We search 10 sheets that contain selenium for an effective electron mass of 0.14 mₑ, allowing a deviation of 0.01 mₑ. The calculations, one candidate at a time, use LDA in GPAW.

Before starting, we gather the minimum direct gap of each candidate from earlier calculations in the following table.

| candidate | form | minimum direct gap (eV) |
|---|---|---|
| Ga4TeSe2S | single layer | 1.561 |
| In4TeSe2S | single layer | 1.449 |
| Sn2TeSe | single layer | 0.482 |
| Bi3SbSe6 | single layer | 1.038 |
| InSe | 2 layers | 1.159 |
| Bi2TeSe2 | single layer | 1.260 |
| CdSnSe2 | single layer | 1.684 |
| SnSe | single layer | 0.541 |
| MoTeSe | 2 layers | 1.423 |
| Ba2GeSnSe4 | single layer | 0.478 |

For sheets that contain selenium, earlier results suggest that a larger minimum direct gap mostly goes with a larger effective electron mass. This trend helps us decide which candidate to try next.

As a first candidate we take SnSe, which gives 0.08 mₑ. Because the value is below the target, we look for a larger minimum direct gap and take Bi3SbSe6 (1.038 eV). Its result is 0.10 mₑ. The result lies below the target. Following the rule of thumb, we pick a crystal whose minimum direct gap is larger, namely InSe (1.159 eV), and obtain 0.14 mₑ. This is the crystal we wanted, found after three runs.